## Screening films that contain zirconium for a wanted surface energy

The question is which of 9 films that contain zirconium reaches a surface energy of 1.203 J/m², to within 0.050 J/m². Each candidate is calculated in turn using PET-OMat-S+D3(BJ) in UPET.

The table below lists the mean nearest-neighbour distance of every candidate, taken from earlier calculations.

| candidate | crystal structure | film | mean nearest-neighbour distance (Å) |
|---|---|---|---|
| ZrTiO4(001) | P2/c | 7.7 Å | 1.9365 |
| ZrO2(100) | P4_2/nmc | 7.1 Å | 2.0251 |
| ZrGeO4(001) | I4_1/a | 7.9 Å | 1.8456 |
| ZrHfO4(001) | P2/c | 7.9 Å | 2.0617 |
| CaZrS3(010) | Pnma | 3.7 Å | 2.4577 |
| Zr2Pt2SiGe(11-20) | R3m | 8.7 Å | 2.5654 |
| ZrPtSi(110) | half-Heusler | 8.7 Å | 2.5408 |
| ZrHfNi2Sn2(11-20) | R3m | 6.5 Å | 2.5671 |
| ZrRuN2(11-20) | R-3m | 10.0 Å | 2.1300 |

Earlier results for films that contain zirconium show that those with a larger mean nearest-neighbour distance mostly have a higher surface energy. This was used to guide the choice of the next candidate.

The first calculation, for Zr2Pt2SiGe(11-20), gives 2.325 J/m². Since the value is too high, the next candidate is ZrRuN2(11-20), with a smaller mean nearest-neighbour distance of 2.1300 Å. Its result is 3.166 J/m². Against the rule of thumb, ZrRuN2(11-20) gives a result further from the target. The mean nearest-neighbour distance alone therefore does not decide the outcome, and the search goes on. Since the value is too high, the next candidate is ZrTiO4(001), with a smaller mean nearest-neighbour distance of 1.9365 Å. Its result is 1.231 J/m². The search stopped here, since this crystal gives the required value within the tolerance.